**Tuning the mean nearest-neighbour distance of LaAlAu3Si (P2/m) through the strain along [100] under uniaxial stress**

I wanted to find the strain along [100] under uniaxial stress at which LaAlAu3Si (P2/m) has a mean nearest-neighbour distance of 2.7617 Å (tolerance 0.0020 Å), so I ran VASP with PBE at several settings. Any run I do has to be at one of -4.5, -3, -1.5 and 0 %, as no other settings are possible.

At 0 %, the first result was 2.7826 Å.

The value so far was too high. Since stretching a crystal usually moves its atoms apart, I knew which side to go to, and the next run at −3 % gave 2.7626 Å. Close enough to the target, so I stopped here.